## Selecting among crystals of space group R-3m that contain oxygen by minimum direct gap

The aim is to find which of 10 crystals of space group R-3m that contain oxygen has a minimum direct gap of 8.799 eV, to within 0.100 eV. The minimum direct gap is calculated with HSE06@PBE in GPAW, one candidate at a time. All crystal structures were relaxed beforehand with LDA. The mean atomic mass of each candidate is already known and is listed below.

| candidate | mean atomic mass (u) |
|---|---|
| AlAgO2 | 41.7 |
| LiAlO2 | 16.5 |
| MgZnO2 | 30.4 |
| NaAlO2 | 20.5 |
| RbLaO2 | 64.1 |
| SrCaO2 | 39.9 |
| Na2CdSe2O6 | 37.5 |
| RbKPb2O3 | 83.9 |
| SrMgO2 | 36.0 |
| KLaO2 | 52.5 |

Among crystals of space group R-3m that contain oxygen, a higher mean atomic mass has mostly gone with a smaller minimum direct gap in earlier results, and the choice of candidates is guided by this. First, RbLaO2 is calculated, giving a minimum direct gap of 4.875 eV. The value is too low. A crystal with a lower mean atomic mass is taken next, NaAlO2 (20.5 u), and gives 7.126 eV. Too low, so the search moves to a lower mean atomic mass. LiAlO2, at 16.5 u, yields 8.827 eV. This is the crystal sought, as its value is close enough to 8.799 eV.